**A search among crystals that contain titanium for a prescribed density of states near the Fermi level**

For 13 crystals that contain titanium, the density of states near the Fermi level is computed candidate by candidate with PBE in SIESTA 5.4.2 until one reaches 1.53 states/eV per atom within 0.04 states/eV per atom. For each candidate, the volume per atom is available from earlier calculations and is given in the table below.

\begin{tabular}{lrr}
\hline
candidate & structure & volume per atom (Å³) \\
\hline
Ti3W4 & Fmmm & 16.48 \\
Ti3Ge3SnC & Cm & 17.19 \\
TiSiGe & F222 & 15.28 \\
Hf3TiC4 & P4/mmm & 12.11 \\
Ti3TaN4 & P-3m1 & 10.23 \\
TiWO5 & Amm2 & 13.24 \\
ZrTi2Nb2N5 & Cm & 10.70 \\
TiW4 & Fmmm & 16.25 \\
Ca2TiReO6 & Fm-3m & 12.01 \\
TiNb7 & P2/m & 18.06 \\
Ti2PdPtGe4 & Pm & 17.18 \\
TiCuRuW & P4mm & 14.66 \\
Ti4AlSiC2 & Pm & 13.52 \\
\hline
\end{tabular}

Among crystals that contain titanium, previous calculations indicate that those with a larger volume per atom mostly have a higher density of states near the Fermi level, which is used to select the next candidate.

1. The first candidate, TiSiGe, gives a density of states near the Fermi level of 0.38 states/eV per atom.
2. The last value lies below the target. Moving to a larger volume per atom, TiNb7 (18.06 Å³) is calculated, and 1.54 states/eV per atom is obtained.

The crystal therefore matches the target of 1.53 states/eV per atom within tolerance, after two runs.